Target: a formation energy of -0.28 eV/atom, within 0.06 eV/atom, among 12 crystals that contain lithium. Candidates are calculated sequentially with PBEsol in Quantum ESPRESSO 7.5. Each candidate's volume per atom has already been calculated. The values are summarised in the table below.

| candidate | volume per atom (Å³) |
|---|---|
| LiGeBSe4 (I-4) | 22.1 |
| BaLiH3 (cubic perovskite) | 12.3 |
| LiSbSeO (R3m) | 16.9 |
| LiMg (CsCl type) | 19.9 |
| Li7SbO6 (R3) | 9.2 |
| Li2AlRu (F-43m) | 13.0 |
| LiAlAgAu (F-43m) | 15.5 |
| Li4Zn4P3N (P-43m) | 13.9 |
| Li4CuAsF3 (P6/mmm) | 12.6 |
| Li2CdPb (F-43m) | 20.2 |
| LiAgSb2 (P4/nmm) | 21.4 |
| LiAg5Sn2 (Pm) | 17.7 |

Among crystals that contain lithium, a larger volume per atom has mostly gone with a higher formation energy in earlier results. The search uses this to decide which candidate to try.

For the first candidate, BaLiH3, the result is -0.58 eV/atom. The last result is short of the target, so the search moves to LiAlAgAu, which has a larger volume per atom (15.5 Å³). It returns -0.27 eV/atom. This is the crystal the search was looking for, so it ends here.